The goal is a lattice parameter a of 6.0957 Å for TiNiGe (Pnma), within 0.0050 Å, by adjusting the pressure. The runs below were done with LDA in VASP. Runs can be set up at 0, 3, 6 and 9 GPa, but not at any setting other than these.

The first calculation is at 0 GPa and yields 6.1349 Å.

The value so far is too high. Since pressure usually shortens the lattice parameters, the next setting to try is 6 GPa, which gives 6.0628 Å.

From a straight line through the two most recent results, the target should be at about 3.3 GPa. The run at 3 GPa, as close as possible to that, gives 6.0975 Å.

That falls within the tolerance around the target, which ends the search.